# Searching over the biaxial strain in the (001) plane for a target minimum direct gap in Si2GeN4 (Pm)

We wish to determine the biaxial strain in the (001) plane that brings the minimum direct gap of Si2GeN4 (Pm) to 3.778 eV, to within 0.020 eV. The calculations are made in VASP with PBEsol. The available settings are limited to -1.5, 0, +1.5 and +3 %, and the answer must be sought among these.

The first run, at +3 %, gives 3.430 eV. With the first run at an end of the range and its result too low, the remaining candidates lie on one side. +1.5 % is run next and gives 3.642 eV. Assuming a straight line through the two most recent points, we expect the target at about +0.5 %. The run at 0 %, the nearest available setting, gives 3.777 eV. This is within the tolerance of the target, so the search ends here after three runs.

To close this part, the runs are shown once more in a single table, in the order in which they were done.

<table>
<tr><th>strain (%)</th><th>minimum direct gap (eV)</th></tr>
<tr><td>3</td><td>3.430</td></tr>
<tr><td>1.5</td><td>3.642</td></tr>
<tr><td>0</td><td>3.777</td></tr>
</table>